Using VASP with PBE, I determine which of 12 films with (001) faces that contain silicon has a work function of 4.073 eV, to within 0.030 eV, by calculating one candidate after another. Known values of the mean nearest-neighbour distance, from earlier calculations, for each candidate:

```
candidate        crystal structure                     film  mean nearest-neighbour distance (Å)
AlNi3Si2(001)                    –   8 Å, Al at the surface                                 2.29
ZrTiSi4(001)                     –   9 Å, Zr at the surface                                 2.56
TiVSi4(001)                   P2/c                    4.1 Å                                 2.42
PdSi(001)                     Pnma                    6.2 Å                                 2.43
HfSi(001)                     Pnma                    7.9 Å                                 2.55
CrMoSiGe(001)                 P2_1                    9.7 Å                                 2.45
Ni2SiGe(001)                  P2_1                    4.7 Å                                 2.36
Co3Ni2Si10(001)               C2/m                    8.1 Å                                 2.30
TiSiGe(001)                   C2/c                   10.9 Å                                 2.57
Ta2WSi6(001)                  C222                   13.1 Å                                 2.55
TiSi(001)                        –  10 Å, Si at the surface                                 2.47
CoNiSi2(001)                  P2_1                    4.5 Å                                 2.29
```

For films with (001) faces that contain silicon, earlier results show the mean nearest-neighbour distance and the work function mostly moving in opposite directions: a larger mean nearest-neighbour distance, a smaller work function. I choose the candidates with this in mind.

1. Run 1: Ni2SiGe(001), with a work function of 4.526 eV.
2. The value is above the target. I move to TiSi(001), whose mean nearest-neighbour distance is larger (2.47 Å), and obtain 4.079 eV.

This is the crystal sought. The search is complete.